The task was to find, among 12 films that contain oxygen, one whose ionisation energy was 6.80 eV within 0.10 eV. Candidates were calculated one at a time with PBEsol in Quantum ESPRESSO. The mean nearest-neighbour distance of each candidate was known from earlier calculations:

| candidate | crystal structure | film | mean nearest-neighbour distance (Å) |
|---|---|---|---|
| Bi2O3(010) | P2_1/c | 12.1 Å | 2.1431 |
| Ga2O3(0001) | R-3c | 9.0 Å | 1.8766 |
| PbSO3(010) | P2_1/m | 10.6 Å | 1.7258 |
| SiO2(001) | rutile | 6.7 Å | 1.7062 |
| CaSnO3(0001) | R-3 | 5.1 Å | 2.0992 |
| Li2TaNbO6(010) | Amm2 | 6.6 Å | 1.8663 |
| HfSiO4(010) | Cmmm | 13.0 Å | 1.8468 |
| MgZn5O6(10-10) | P31m | 14.6 Å | 1.9396 |
| Mg3ZnO4(010) | C2/m | 7.5 Å | 2.0278 |
| CsCuO(100) | Cmcm | 5.9 Å | 2.1480 |
| Zn3SO2(110) | Cmc2_1 | 15.3 Å | 2.0109 |
| SiSnSeO3(010) | – | 9 Å, Se at the surface | 1.8812 |

Earlier results for films that contain oxygen showed that those with a larger mean nearest-neighbour distance mostly had a lower ionisation energy, and this guided the choice.

The first candidate was Bi2O3(010), with an ionisation energy of 5.08 eV. The value fell short of the target, so we moved to a smaller mean nearest-neighbour distance and took Zn3SO2(110) (2.0109 Å), which gave 6.39 eV. Following a straight line through the last two points to a mean nearest-neighbour distance of about 1.9695 Å, we chose MgZn5O6(10-10) (1.9396 Å). The result was 6.27 eV. The result for MgZn5O6(10-10) moved away from the target, against the rule of thumb, so the mean nearest-neighbour distance was not all that counted. The search went on. To bring the value up, we picked SiSnSeO3(010), with a smaller mean nearest-neighbour distance of 1.8812 Å, and obtained 5.50 eV. Contrary to the rule of thumb, SiSnSeO3(010) took the result further from the target. The mean nearest-neighbour distance alone did not decide the outcome, and we continued. Since the result was too low, we chose PbSO3(010), with a smaller mean nearest-neighbour distance of 1.7258 Å. It gave 6.13 eV. This was too low, so the next candidate had a smaller mean nearest-neighbour distance: SiO2(001), at 1.7062 Å. It gave 6.83 eV. This crystal was the one sought, which ended the search.